# Selecting among crystals that contain aluminium by their mean nearest-neighbour distance

The aim is to find, among 10 crystals that contain aluminium, a crystal whose mean nearest-neighbour distance is 2.6675 Å to within 0.0300 Å. Candidates were calculated one after another using PET-OMat-S in UPET. Each candidate is listed below together with its known mean atomic mass.

```
candidate    structure  mean atomic mass (u)
AlCuPt2         I4/mmm                 120.2
Al3Rh             R-3m                  46.0
YAl2Ge2          P-3m1                  57.6
BaTiAl2O6       P4/mmm                  33.5
YSc2AlInN5        Imm2                  39.1
Al2In4Sb3N3         Cm                  76.7
AlNi2O4         spinel                  29.8
AlGa3SbAsP2       Aem2                  61.8
AlNiCuRh          Pmm2                  63.0
ScAlCu2O4         C2/m                  32.9
```

In earlier results for crystals that contain aluminium, crystals with a higher mean atomic mass have mostly shown a larger mean nearest-neighbour distance. This observation is used to choose among the candidates.

The value obtained for YSc2AlInN5, the starting candidate, is 2.2110 Å. To raise the result, a candidate with a higher mean atomic mass is needed. Al2In4Sb3N3, at 76.7 u, gives 2.2786 Å. As the result falls short of the target, the search moves to a higher mean atomic mass. The next candidate, AlCuPt2 (120.2 u), yields 2.6625 Å. This crystal meets the target within the tolerance and is the one sought.